We want the biaxial strain in the (001) plane that brings the mean nearest-neighbour distance of BaPd2 (cubic Laves) to 2.9792 Å. A deviation of up to 0.0010 Å is accepted. The runs use r2SCAN, in VASP 6.6.1. Calculations can be run at 0, +0.8, +1.6 and +2.4 %, and at no other setting.

We start at 0 %. The result is 2.9979 Å. The first setting was the outermost one available. Its value was too high. So the remaining choices all lie on one side. We try +0.8 % next and obtain 2.9877 Å. On a straight line through the last two results, the target lies at about +1.47 %. At +1.6 %, the nearest available setting, we get 2.9788 Å. The target is met, so the search finishes.